Which of 10 crystals of space group R3m has a mean nearest-neighbour distance of 2.36 Å, within 0.03 Å? I calculate the mean nearest-neighbour distance with SevenNet-0+D3(BJ) in SevenNet, one candidate at a time.

The table below gives the mean atomic mass of each candidate, which is known in advance.

```
candidate,mean atomic mass (u)
Sc2Sb2Te5Se,105.04
GaInAs2,83.60
BiSbTe3,142.71
Zn2PI,72.16
NaAsNF,32.73
SbAsTe2S,96.79
In2Sb2Te5Se,119.01
Bi3SbS6,94.11
CuI,95.22
AgAsNF,53.95
```

I choose the next candidate using a trend from earlier results: in crystals of space group R3m, a higher mean atomic mass mostly comes with a larger mean nearest-neighbour distance.

1. For SbAsTe2S, the first crystal I calculate, the result is 2.84 Å.
2. Too high, so the next candidate should have a lower mean atomic mass. I pick AgAsNF, with 53.95 u, which gives 2.20 Å.
3. Fitting a straight line through the two latest results, I estimate a mean atomic mass of about 64.66 u. No remaining crystal is closer than Zn2PI, with 72.16 u, which gives 2.41 Å.

My three runs did not turn up the crystal I was after. Judging by the results and by the rule that steered the search, its mean atomic mass ought to lie between 53.95 u and 72.16 u. I have no untried candidate there, so I stop. The best I found was Zn2PI, at 2.41 Å.